Controlling the density of Ge2Sb2Te5 (Cm) with the strain along [001] under uniaxial stress

To find the strain along [001] under uniaxial stress at which Ge2Sb2Te5 (Cm) has a density of 5.77 g/cm³ (within 0.01 g/cm³), I ran MACE-MPA-0 calculations in MACE. Runs are restricted to the following settings: 0, +1, +2 and +3 %.

The first run is at 0 % and gives 5.83 g/cm³. So far the value is too high. The next setting follows from the fact that stretching a crystal usually lowers its density, which points to +2 %. Its result is 5.77 g/cm³. This is close enough to 5.77 g/cm³, and the search ends after two runs.